### Matching a target Debye temperature within a set of crystals that contain iron

A search is made among 12 crystals that contain iron for a Debye temperature of 443.87 K, within 8.00 K. One candidate at a time is calculated, with MACE-MPA-0 in MACE 0.3.16. The candidates and their volume per atom, taken from earlier calculations:

```
candidate           volume per atom (Å³)
Fe2CoCu (Cmmm)                     11.69
Al2Fe3Mo3 (R-3m)                   13.45
Zr2FeCuO6 (R3)                     12.18
Fe2Ni4PdPt (Pmm2)                  12.48
Fe5Ni4 (I4/mmm)                    11.55
Fe2Co2Pt (R3m)                     12.73
MgFeS2O8 (Amm2)                    11.99
FeNi6Pt (Fm-3m)                    11.77
MnFe3NiPt3 (P2/m)                  13.69
ScTaFe (Fmmm)                      16.59
FePd3 (Pmmn)                       14.77
NaNb2FeO6 (P4/mmm)                 12.93
```

Earlier results for crystals that contain iron show that those with a larger volume per atom mostly have a lower Debye temperature. This was used to guide the choice.

Fe2Ni4PdPt is calculated first. Its Debye temperature comes out as 416.01 K. Too low. Next comes MgFeS2O8, whose volume per atom is smaller (11.99 Å³). Result: 494.84 K. The last two results, joined by a straight line, point to a volume per atom of about 12.31 Å³. Nearest among those left is Zr2FeCuO6 (12.18 Å³), which gives 439.24 K. The target is met by Zr2FeCuO6, at 439.24 K. The search ends after three runs.